Mean nearest-neighbour distance among crystals that contain gallium

The question addressed here is which of 11 crystals that contain gallium has a mean nearest-neighbour distance of 1.900 Å, within 0.030 Å. The mean nearest-neighbour distance is calculated for one candidate at a time with rSCAN in VASP 6.6.1.

The following table lists the candidates together with their mean atomic mass, which is already known.

| candidate | mean atomic mass (u) |
|---|---|
| Li2GaIr (F-43m) | 69.0 |
| AlGa2As3 (Imm2) | 65.2 |
| Ti2GaN (R3m) | 44.9 |
| YGa2 (P6/mmm) | 76.1 |
| Ga2SbAs3 (P3m1) | 81.0 |
| TiGaN2 (P4/mmm) | 36.4 |
| AlGaIn2P4 (Cm) | 56.3 |
| GaInO3 (C2/m) | 46.5 |
| LiGa2Rh (Heusler) | 62.3 |
| AlGaBiAs (Pmm2) | 95.2 |
| Al2GaN3 (P3m1) | 27.6 |

In crystals that contain gallium, a higher mean atomic mass has usually been associated with a larger mean nearest-neighbour distance. This observation, limited to crystals that contain gallium, guides the order in which candidates are examined.

1. Starting with Li2GaIr, the calculated mean nearest-neighbour distance amounts to 2.574 Å.
2. As the result is too high, Al2GaN3 is chosen next, its mean atomic mass of 27.6 u being lower. It produces 1.894 Å.

The target is reached with Al2GaN3, at 1.894 Å, after two runs in total.